The task is to find, among 10 crystals of space group R-3m that contain platinum, a crystal with a degree of spin polarisation near the Fermi level of 61.5 %, within 3.0 %. Candidates are calculated one after another with PBEsol in SIESTA.

The mean atomic mass is already known for each candidate and is listed below.

| candidate | mean atomic mass (u) |
|---|---|
| Ga2NiPt4Re | 145.58 |
| Ga2CuPt4Re | 146.19 |
| FeCo2Pt4 | 136.29 |
| FePt | 125.46 |
| CoCu4Pt | 84.70 |
| Ni3Pt | 92.79 |
| CrPtO2 | 69.77 |
| FePt3 | 160.27 |
| MnGa2Pt4Re | 145.11 |
| CoPt | 127.01 |

Since earlier results for crystals of space group R-3m that contain platinum show that a higher mean atomic mass mostly comes with a lower degree of spin polarisation near the Fermi level, the candidates are chosen with this in mind.

The calculation for Ga2NiPt4Re, the first candidate, yields 1.6 %. The result falls short of the target. The next candidate therefore has a lower mean atomic mass: CoCu4Pt (84.70 u), which gives 60.9 %. This agrees with the target of 61.5 % within the tolerance, which identifies the crystal sought after two runs.